The share of Pd replaced by Rh required for a given Poisson's ratio of Pd (fcc)

This entry determines the share of Pd replaced by Rh at which Pd (fcc) attains a Poisson's ratio of 0.2878, within a tolerance of 0.0100. The calculations use PET-OMAD-S and were run in UPET. The available settings are restricted to 0, 25, 50, 75 and 100 %, and no intermediate values can be computed.

A first calculation at 0 % yields 0.4254.

The next run uses 25 % and gives 0.3473. It was chosen because the first run, at a setting at one end of the range, had given a value that was too high, which left only settings on one side.

According to a straight line through the last two points, the target lies at about 44 %. Of the available settings, 50 % is nearest. It yields 0.3170.

A straight line through the last two runs reaches the target at about 74 %. The nearest available setting is 75 %, which gives 0.2888.

This value lies within the tolerance, so no further runs are needed.